Aim of this experiment: find the biaxial strain in the (001) plane that brings the maximum zone-centre phonon frequency without LO shift of Si3Ge4Sn (P-43m) to 371 cm⁻¹ (tolerance 1 cm⁻¹). Method: PBEsol, as implemented in GPAW 26.7.0. In this protocol, the allowed settings are fixed to -2, -1, 0, +1 and +2 %. Intermediate settings cannot be run.

The starting point is +1 %, with a result of 384 cm⁻¹. This is too high, and one point alone does not tell us which way to move. The second run, at 0 %, gives 388 cm⁻¹. That moved away from the target, so the next run is at +2 %, on the other side. Result: 371 cm⁻¹. With 371 cm⁻¹ at +2 %, the target of 371 cm⁻¹ is reached. In total, three runs were needed.